The target is a uniaxial stress of 3.822 GPa ± 0.900 GPa for GaAlN2 (P3m1). The required strain along [0001] under uniaxial stress is found from SCAN runs in GPAW. The accessible settings are restricted to -2.4, -1.2, +1.2 and +2.4 %.

The run at +2.4 % returns 9.139 GPa.
With the value too high, the next step follows from physics: more stretching needs more tensile stress. Hence +1.2 %, giving 4.425 GPa.
With this result within tolerance, the search for 3.822 GPa ends.